### Finding the biaxial strain in the (0001) plane that gives MgPb2SeS2 (P-3m1) its wanted minimum direct gap

This search targets a minimum direct gap of 0.79 eV, within 0.01 eV, for MgPb2SeS2 (P-3m1). The variable is the biaxial strain in the (0001) plane, and rev-vdW-DF2 calculations in CP2K supply each value. We restrict the runs to 0, +1, +2 and +3 %, and no intermediate settings are computed.

At 0 %, the first calculation yields 0.89 eV. With the first run at the edge of the range and its value too high, every remaining candidate lies on one side. The search turns to +2 % and obtains 0.79 eV. This is within the tolerance of the target value, so the search ends.